Screening crystals of space group Pm that contain silicon by formation energy

The aim is to find, among 14 crystals of space group Pm that contain silicon, one with a formation energy of -0.643 eV/atom, within 0.040 eV/atom. Candidates are calculated one by one with rev-vdW-DF2 in CP2K. Each candidate's mean nearest-neighbour distance is already known from earlier calculations, as listed below.

| candidate | mean nearest-neighbour distance (Å) |
|---|---|
| PdPt3Si3Ge | 2.4489 |
| Mo4SiGe7 | 2.6061 |
| Nb5Pt3Si8 | 2.4970 |
| ZrHfPdSi | 2.6460 |
| Si3Sn4C | 2.3230 |
| SiGe3Sn2N8 | 1.8564 |
| Si3Ge4C | 2.2122 |
| Zr3HfSi2Ge2 | 2.6604 |
| HfTi3Si2Ge2 | 2.5562 |
| ZrHfTaSi | 2.6911 |
| Si2Ge3SnN8 | 1.8135 |
| Ta5Pt3Si8 | 2.4908 |
| ZrHfSiGe | 2.6335 |
| Hf5Pt3Si8 | 2.5363 |

Earlier results for crystals of space group Pm that contain silicon show that those with a larger mean nearest-neighbour distance mostly have a lower formation energy. This guides the choice of candidate. Starting with PdPt3Si3Ge gives -0.545 eV/atom. Above the target. Hf5Pt3Si8 has a larger mean nearest-neighbour distance, 2.5363 Å, and gives -0.631 eV/atom. This crystal meets the target of -0.643 eV/atom, and the search ends after two runs.